## Determination of the strain along [11-20] under uniaxial stress at which NbN (WC type) attains a prescribed density

It is asked at which strain along [11-20] under uniaxial stress the density of NbN (WC type) reaches 8.35 g/cm³, within 0.01 g/cm³. The question is answered by calculations with HSE06 in the unnamed code. The settings open to calculation are restricted to -3, -2, -1 and 0 %.

A value of 8.33 g/cm³ results from the first run, at 0 %. Because the current result is too low and stretching a crystal usually lowers its density, the search proceeds to -1 %. The value found there is 8.38 g/cm³. Neither -1 % nor 0 % gives a result within the tolerance, even though these two neighbouring settings bracket the target of 8.35 g/cm³. The closer of the two is 0 %, with 8.33 g/cm³. By linear interpolation, the target would be met at about -0.4 %.